Let's find which of 13 crystals of space group I4/mcm that contain oxygen reaches a band gap of 2.2 eV, within 0.1 eV. The band gap of each candidate comes from PBE in CP2K, one at a time.

We can start from what earlier calculations tell us, namely the volume per atom of each candidate:

| candidate | volume per atom (Å³) |
|---|---|
| YGaO3 | 11.3 |
| GaBiO3 | 12.2 |
| ScAlO3 | 9.6 |
| LaGaO3 | 12.2 |
| LaAlO3 | 11.2 |
| MgHfO3 | 12.3 |
| AlBiO3 | 11.1 |
| KBa4Bi3O | 40.1 |
| YAlO3 | 10.3 |
| KBa4Sb3O | 38.0 |
| CaIrO3 | 12.0 |
| KBa4P3O | 30.7 |
| LuAlO3 | 10.1 |

The choice is guided by earlier results for crystals of space group I4/mcm that contain oxygen, in which a larger volume per atom mostly came with a smaller band gap.

First we calculate YAlO3. The result is 3.7 eV. Since that's too high, we look for a larger volume per atom. For KBa4P3O the volume per atom is 30.7 Å³, and the result is 1.3 eV. Too low. We go to a smaller volume per atom and take MgHfO3, whose volume per atom is 12.3 Å³. That gives 2.1 eV. This result falls within the tolerance, which makes this crystal the one being looked for.